**Screening of bismuth-doped crystals for a given change in volume per atom**

This search aims to identify, among 14 bismuth-doped crystals, one whose change in volume per atom equals 1.72 % within 0.20 %. The change in volume per atom of each candidate is computed individually with r2SCAN in the unnamed code. For each candidate, the distance to the site's neighbours has already been calculated. The values are as follows.

```
candidate	crystal structure	defect	mean distance to neighbours (Å)
CaRuPb2O6	R-3	Bi-doped, cell of 30 atoms	2.3701
Mg2Pd3Si	R-3m	Bi-doped, cell of 24 atoms	2.7019
Sr3Ti2O7	I4/mmm	Bi-doped, cell of 48 atoms	2.1499
Ti4HgPbC2	P-6m2	Bi-doped, cell of 32 atoms	3.0993
Hf4TiC2N3	R3m	Bi-doped, cell of 30 atoms	2.4468
Sr2As	I4/mmm	Bi-doped, cell of 30 atoms	3.4912
Sn3PbTe4	Cmmm	Bi-doped, cell of 32 atoms	3.1790
Zr7HfN8	C2/m	Bi-doped, cell of 32 atoms	2.4038
ZrPdAs	P-62m	Bi-doped, cell of 27 atoms	2.8908
Al2CuAsSe2	I-4m2	Bi-doped, cell of 30 atoms	2.6590
GeSn2Te4	P-1	Bi-doped, cell of 35 atoms	3.1380
SiO2	P3_221	Bi-doped, cell of 27 atoms	2.0900
Ge2Sn4Te3Se3	Pm	Bi-doped, cell of 24 atoms	3.0758
CaSnO3	R-3	Bi-doped, cell of 40 atoms	2.2401
```

In earlier results for bismuth-doped crystals, the distances to the site's neighbours and changes in volume per atom mostly move in opposite directions: a larger distance to the site's neighbours goes with a smaller change in volume per atom. The search draws on this.

1. For Bi-doped CaRuPb2O6, the first candidate, the result is 0.69 %.
2. The result lies below the target. Moving to a smaller distance to the site's neighbours, the next candidate is Bi-doped Sr3Ti2O7 (2.1499 Å), which gives 3.48 %.
3. The straight line defined by the two most recent results reaches the target at a distance to the site's neighbours near 2.2888 Å. Accordingly, Bi-doped CaSnO3 is calculated next, its distance to the site's neighbours of 2.2401 Å being the closest among those left. The result is 1.60 %.

This lies within the tolerance, and the crystal is accordingly the one being looked for.